Finding the pressure at which H3SeC4 (P2_1/c) reaches a target effective hole mass

Goal: find the pressure that gives H3SeC4 (P2_1/c) an effective hole mass of 1.55 mₑ, to within 0.04 mₑ. Method: rVV10 in the unnamed plane-wave code. Only 0, 1, 2, 3 and 4 GPa can be used as settings.

The first run is at 0 GPa. It gives 2.40 mₑ. The first run used the setting at one end of the range, and its value came out too high. Only settings on one side remain, so 1 GPa is next. It gives 1.98 mₑ. The linear estimate from the last two runs is about 2.0 GPa. We take 2 GPa, the closest available setting. The result is 1.80 mₑ. A straight line through the last two runs reaches the target at about 3.4 GPa. The nearest available setting is 3 GPa. It gives 1.65 mₑ. From the last two runs, a linear estimate gives about 3.7 GPa. The closest setting we can use is 4 GPa. This gives 1.53 mₑ. The result lies within the tolerance, so the search is over.

For reference, the full list of runs follows. They are in the order they were done.

<table>
<tr><th>pressure (GPa)</th><th>hole mass (mₑ)</th></tr>
<tr><td>0</td><td>2.40</td></tr>
<tr><td>1</td><td>1.98</td></tr>
<tr><td>2</td><td>1.80</td></tr>
<tr><td>3</td><td>1.65</td></tr>
<tr><td>4</td><td>1.53</td></tr>
</table>